# Determination of the pressure that yields a target band gap in W2Te3Se (P3m1)

The target is a band gap of 1.455 eV for W2Te3Se (P3m1), within 0.020 eV. The corresponding pressure is located by a sequence of PBE0 calculations in the unnamed plane-wave code. Prior to these calculations, all structures were relaxed with PBE+D3(BJ). Runs can be performed at 0, 2, 4 and 6 GPa and at no other settings.

A first calculation at 0 GPa gives 1.653 eV. The search began at an extreme of the available settings. The value obtained there was too high, which leaves only settings on one side. Of these, 4 GPa is taken next and gives 1.408 eV. The target lies between the results at 0 GPa and 4 GPa, so the next run is at 2 GPa, between the two. It gives 1.517 eV. Neither 2 GPa nor 4 GPa gives a result within the tolerance, although they are neighbouring settings and the target, 1.455 eV, lies between their results. The closest result is 1.408 eV, for 4 GPa. A linear estimate places the target at about 3.1 GPa.